Task: find the strain along [010] under uniaxial stress that gave Cs2Tl2Br3Cl3 (Fmm2) a minimum direct gap of 1.34 eV, to within 0.01 eV. The calculations were done with PBEsol in SIESTA. Before these calculations, the crystal structures had been relaxed with r2SCAN. The available settings were -1.6, -0.8, 0, +0.8 and +1.6 %, and no calculations were made between or beyond them.

We began at 0 % and obtained 1.30 eV. As the first value was too low and its trend unknown, a second run was made at -1.6 %, which gave 1.26 eV. Treating the last two results as lying on a straight line gave an estimate of about +1.60 %, so the next run was made at +1.6 %, yielding 1.34 eV. With the result inside the tolerance around the target of 1.34 eV, the search finished after three runs.